The biaxial strain in the (0001) plane is varied until the band gap of SiSnC2 (R3m) lies within 0.008 eV of 1.050 eV. The band gap is obtained with PBEsol in GPAW. Only the settings 0, +0.8, +1.6 and +2.4 % are available for calculation.

Run 1 is at 0 % and gives 0.878 eV.

A value that is too low at the end of the range leaves only one direction open. This was the case for the first run. The next run used +0.8 %. The calculation gave 0.944 eV.

From a straight line through the last two results, the target lies at about +2.08 %. The next run is at +2.4 % and gives 1.046 eV.

The deviation from 1.050 eV is within the tolerance. In total, the search took three runs.